### Strain along [1-100] under uniaxial stress needed for a chosen uniaxial stress in Sr4PtO6 (R-3c)

I want the strain along [1-100] under uniaxial stress at which the uniaxial stress of Sr4PtO6 (R-3c) reaches -2.3 GPa, within 0.2 GPa. I calculate it with SevenNet-0 in SevenNet. I have no settings other than -2, -1, +1 and +2 % to work with.

The first run, at +2 %, gives 2.0 GPa. The value so far is too high. Since more stretching needs more tensile stress, I moved to +1 %, which gave 1.0 GPa. A straight line through the last two runs reaches the target at about -2.3 %. The nearest setting available is -2 %, which gives -2.2 GPa. This is close enough to -2.3 GPa. The search ends after three runs.